This entry looks for a mean nearest-neighbour distance of 2.0166 Å, to within 0.0300 Å, among 11 crystals that contain magnesium, calculating one candidate at a time with PBE+D3(BJ) in SIESTA 5.4.2.

Below, each candidate with its mean atomic mass, which is known beforehand.

```
candidate,structure,mean atomic mass (u)
MgZnGe2O6,R3,33.1
Mg2Zn2Cd2SO5,Cm,43.0
Mg4H5F3,Imm2,13.3
MgZn2CdO4,Pm,41.4
MgZn3Se4,Pmm2,67.0
MgZnCdS3,Cmc2_1,49.7
MgH2O2,P-3m1,11.7
MgCdSeS,P3m1,61.9
MgCdTeS,P3m1,74.1
MgSnO2,P4mm,43.8
MgCdCl4,C2/m,46.4
```

For crystals that contain magnesium, past results show a higher mean atomic mass usually together with a larger mean nearest-neighbour distance. Candidates are picked accordingly.

First candidate: MgSnO2, with a mean nearest-neighbour distance of 2.0811 Å.

Too high. Next is Mg2Zn2Cd2SO5, which has a lower mean atomic mass (43.0 u), giving 2.0550 Å.

Above target, so the next pick is MgZnGe2O6, whose mean atomic mass, 33.1 u, is lower. Result: 1.9261 Å.

The linear estimate from the last two results is a mean atomic mass of about 40.1 u. Of the crystals left, MgZn2CdO4, at 41.4 u, is nearest, and it gives 2.0083 Å.

That matches the target within tolerance, and the search ends with this crystal.